Solution sheet: pressure and the lattice parameter a of Sr2MnGeO6 (P-3m1)

The target is a lattice parameter a of 5.477 Å for Sr2MnGeO6 (P-3m1), within 0.007 Å. The setting to vary is the pressure. Each run uses MACE-MPA-0 in MACE. We can run the calculation at 0, 1.5, 3, 4.5 and 6 GPa only.

The first run is at 0 GPa. It gives 5.532 Å. The value so far is too high. We know that pressure usually shortens the lattice parameters. So the next setting is 1.5 GPa. It gives 5.493 Å. The last step helped, but more is needed. So the next run is at 3 GPa. It gives 5.458 Å. No available setting hits 5.477 Å. It lies between the results for 1.5 GPa and 3 GPa, and both are outside the tolerance. The best is 1.5 GPa, with 5.493 Å. A straight line between the two results gives about 2.2 GPa.